Screening crystals of space group P6_222 for a wanted value of the density

This experiment searches 8 crystals of space group P6_222 for a density of 8.7 g/cm³, allowing 0.2 g/cm³ either way. Each candidate is calculated separately with optB86b-vdW, using VASP. The mean atomic mass of each candidate is already known and is listed below.

| candidate | mean atomic mass (u) |
|---|---|
| TiO2 | 26.62 |
| CrSi2 | 36.06 |
| MoSi2 | 50.71 |
| MoGe2 | 80.40 |
| SnO2 | 50.24 |
| GeO2 | 34.88 |
| SiO2 | 20.03 |
| ZnS | 48.72 |

For crystals of space group P6_222, earlier results suggest that the mean atomic mass and the density mostly rise together. Candidates with a higher mean atomic mass are therefore expected to have a higher density.

1. Starting with GeO2, the calculated density is 3.4 g/cm³.
2. The result lies below the target, which points to a higher mean atomic mass. The next candidate is MoGe2, with 80.40 u, and it gives 8.7 g/cm³.

This crystal is the one that was looked for, so the search ends here.